## Search over pressure for a target volume per atom of MnPt3 (Cu3Au type)

For MnPt3 (Cu3Au type), the pressure is sought at which the volume per atom equals 14.84 Å³ to within 0.04 Å³. The runs were made in UPET 0.3.1 with PET-OMat-S. Only the settings 0, 3, 6 and 12 GPa are available for the runs.

A first run was made at 0 GPa, giving 15.09 Å³. It is known that pressure lowers the volume per atom. As the current value is too high, 3 GPa is chosen for the next run, and a value of 14.86 Å³ is obtained. The value is accepted, since it falls within the tolerance of the target. The search ends after two runs.